### Strain along [110] under uniaxial stress needed for a given uniaxial stress in K2S (antifluorite)

Which strain along [110] under uniaxial stress gives K2S (antifluorite) a uniaxial stress of 0.386 GPa, to within 0.040 GPa? r2SCAN runs in GPAW settle this. Runs are possible only at the following settings: -1.5, -0.75, +0.75 and +1.5 %.

At +0.75 % the first run gives 0.187 GPa.

The result so far is too low. As more stretching needs more tensile stress, the search moves to +1.5 %, which yields 0.372 GPa.

This lies within the tolerance of the target, so no further run is needed. Total: two runs.